Here's the question: at which share of Ga replaced by In does the lattice parameter c of Ga6Sb5As (Cm) reach 9.1254 Å, to within 0.0300 Å? We answer it with r2SCAN calculations in VASP 6.6.1. Here the choice is fixed in advance: a run is possible at 0, 16.7, 50, 83.3 and 100 % and at no other setting.

The first run, at 16.7 %, gives 8.6874 Å. The result is too low. To find out which way to go, we need a second point, taken at 50 %, and it comes out at 8.8611 Å. Still short of the target after that step, so the next run goes further, to 83.3 %. It gives 9.1055 Å. Here the result is inside the tolerance, and the search is done after three runs.